The question addressed here is at which strain along the line at right angles to a shortest lattice vector under uniaxial stress the density of states near the Fermi level of NbSbTe4 (single layer) equals 0.619 states/eV per atom to within 0.005 states/eV per atom. Calculations with PBEsol in Quantum ESPRESSO 7.5 are used to answer it. The available runs are restricted to the settings 0, +1, +2 and +3 %.

At +2 %, the first run yields 0.657 states/eV per atom. As the value is too high and its dependence on the setting is not yet known, the next run is placed at 0 %. It gives 0.582 states/eV per atom. The last two results, joined by a straight line, reach the target at roughly +1.0 %. At +1 %, the nearest available setting, the result is 0.620 states/eV per atom. With this result the target of 0.619 states/eV per atom is met within the tolerance, and the search ends.